## Locating a crystal of a given change in volume per atom among point defects in crystals that contain antimony

The study searches 11 point defects in crystals that contain antimony for one with a change in volume per atom of −1.040 %, within 0.100 %. We compute the change in volume per atom for one candidate after another, using PBE in VASP 6.6.1. Previous calculations supply the distance to the site's neighbours for each candidate, listed here.

```
candidate    crystal structure                                           defect  mean distance to neighbours (Å)
Ga3SbAsP                  P3m1                       Se-doped, cell of 24 atoms                           2.6052
AlGa3Sb3P                   Cm                                         16.7% Ge                           2.6615
Al2SbAs                  P-4m2                       Ge-doped, cell of 32 atoms                           2.5006
Ca3SbAs                   Pmm2  5.56% La, −1% biaxial strain in the (001) plane                           3.3292
AlGa3In2Sb6                 Cm                       Te-doped, cell of 24 atoms                           2.8699
Ga3In3SbAs5                 Pm                       Zn-doped, cell of 24 atoms                           2.5136
Ta3Sb                    Pm-3n                       Sn-doped, cell of 32 atoms                           2.9686
Al4SbAs3                  Amm2                                         16.7% Ge                           2.4658
Al2Ga2InSb5                R3m                                           20% Ge                           2.5754
GaAlSb2                    R3m                       Sn-doped, cell of 28 atoms                           2.8638
AlInSbAs                   R3m                       Pb-doped, cell of 28 atoms                           2.8713
```

Earlier results for point defects in crystals that contain antimony show that those with a larger distance to the site's neighbours mostly have a larger change in volume per atom. This guides the choice of candidates.

1. Our first calculation, on Sn-doped GaAlSb2, returns 2.716 %.
2. Since the value lies above the target, we choose a smaller distance to the site's neighbours and calculate Al4SbAs3 with 16.7% Ge (2.4658 Å), which gives −1.055 %.

It is the crystal the search is after, so no further candidate is checked.